The strain along [001] under uniaxial stress that gives Na2TiO3 (C2/c) a chosen volume per atom

We seek the strain along [001] under uniaxial stress for which the volume per atom of Na2TiO3 (C2/c) equals 10.99 Å³ within 0.01 Å³. The calculations are done with PET-OMAD-S using UPET. Only the settings -0.5, 0, +0.5 and +1 % were available for the runs.

We begin at 0 %. The result is 10.95 Å³. The result so far is too low. It is known that stretching a crystal usually gives it more volume. The next run therefore uses +1 %. It gives 11.04 Å³. A linear estimate from the last two points puts the target near +0.44 %. We run at +0.5 %, the closest setting available. The result is 10.99 Å³. This is close enough to the target value of 10.99 Å³. The search therefore ends.